## Going through crystals of space group R3c to hit a chosen effective hole mass

We're looking among 11 crystals of space group R3c for one with an effective hole mass of 0.715 mₑ, to within 0.080 mₑ. We work through them one by one, using PBE in CP2K. For each candidate, the band gap is already known from earlier calculations, as shown in the table.

| candidate | band gap (eV) |
|---|---|
| ScInO3 | 2.582 |
| MgTiO3 | 3.426 |
| LaAlSe3 | 2.056 |
| YGaO3 | 3.278 |
| LiVS3 | 0.383 |
| LiNbO3 | 3.505 |
| NbCuO3 | 0.853 |
| LiSbS3 | 0.496 |
| AlBiSe3 | 0.996 |
| FeSbO3 | 1.119 |
| TiRuO3 | 0.402 |

So to pick the next candidate, we lean on what earlier results show for crystals of space group R3c: those with a larger band gap mostly have a larger effective hole mass.

Our first calculation is for FeSbO3, and it gives 1.914 mₑ.

Since the result is above the target, we pick LiVS3 with its smaller band gap of 0.383 eV. That gives 0.670 mₑ.

So this is the crystal we were looking for.